## Progress on finding the biaxial strain in the (010) plane that gives SiGeSn2O8 (P1) the wanted volume per atom

The question for this part of the work was at what biaxial strain in the (010) plane the volume per atom of SiGeSn2O8 (P1) comes to 18.32 Å³, within 0.04 Å³. We answered it with PBEsol calculations in the unnamed plane-wave code. Only the settings -1.6, -0.8, 0, +0.8 and +1.6 % were available for runs, and no values between them have been computed.

The search opened with a run at 0 %, which gave 18.10 Å³.

Since stretching a crystal usually gives it more volume, and the value found so far was too low, the search shifted to +0.8 %, where the result was 18.29 Å³.

The result matches the target of 18.32 Å³ within the tolerance, and with two runs made the search was finished.